## Pressure as a means to set the c-axis lattice thermal conductivity at 300 K of LaClO (P4/nmm)

The target is a c-axis lattice thermal conductivity at 300 K of 4.28 W/(m K) ± 0.10 W/(m K) for LaClO (P4/nmm). The required pressure is found from PBEsol runs in VASP. Calculations are available only at 0, 1.5, 3 and 4.5 GPa.

At 1.5 GPa, the result is 2.78 W/(m K). Too low, but the trend is not yet known. A second run at 0 GPa yields 2.11 W/(m K). The last two results, joined by a straight line, meet the target near 4.9 GPa. At 4.5 GPa, the closest available setting, the value is 4.30 W/(m K). The result lies within tolerance, so the search stops after three runs.